## Finding the share of Br replaced by Cl that gives CsSnBr3 (Pnma) the wanted refractive index

For CsSnBr3 (Pnma), I'm looking for the share of Br replaced by Cl that gives a refractive index of 1.99 ± 0.01, using PBEsol in the unnamed plane-wave code. The runs are limited to the following settings: 0, 16.7, 58.3, 91.7 and 100 %.

First run at 0 %: 2.08. First run: an extreme setting, and the value is too high. There is nothing further out in that direction, so the search moves the other way. 58.3 % gives 2.00. Close enough to the target of 1.99. Done after two runs.